Question: what share of Ga replaced by Al gives GaSb (zinc blende) a Debye temperature of 279 K, within 1 K? Runs at several settings with PET-OMat-S in UPET 0.3.1 answer it. The available settings are 0, 25, 50, 75 and 100 %. Runs at other values are not possible.

Starting at 0 %, the value comes out as 253 K. Next run: 25 %, which gives 261 K. It was chosen because the first run used a setting at one end of the range and gave too low a value, so all remaining candidates lie on one side. From the last two results, a straight line meets the target at roughly 81 %. The run at 75 %, the closest available, gives 273 K. A straight line through the last two runs reaches the target at about 100 %. The nearest available setting is 100 %, which gives 279 K. That is close enough to the target 279 K, and the search ends after four runs.